### Target volume per atom for K4Sb3 (Cmcm): search over share of Sb replaced by P

At which share of Sb replaced by P does the volume per atom of K4Sb3 (Cmcm) reach 41.3 Å³, within 0.5 Å³? We answer this with PBE calculations in VASP. The setting can take the values 0, 16.7, 66.7, 83.3 and 100 %, and runs at intermediate settings are not possible.

A first run at 16.7 % yields 39.7 Å³. The result falls short of the target. To find the direction, we run at 66.7 % and obtain 34.1 Å³.

The straight line through the last two results meets the target at roughly 2 %. Running at the nearest setting, 0 %, gives 41.5 Å³. The result is close enough to 41.3 Å³, and no further runs are needed.

Below, the runs described above are listed in the sequence in which they were made.

\begin{tabular}{lr}
\hline
share replaced (\%) & volume per atom (Å³) \\
\hline
16.7 & 39.7 \\
66.7 & 34.1 \\
0 & 41.5 \\
\hline
\end{tabular}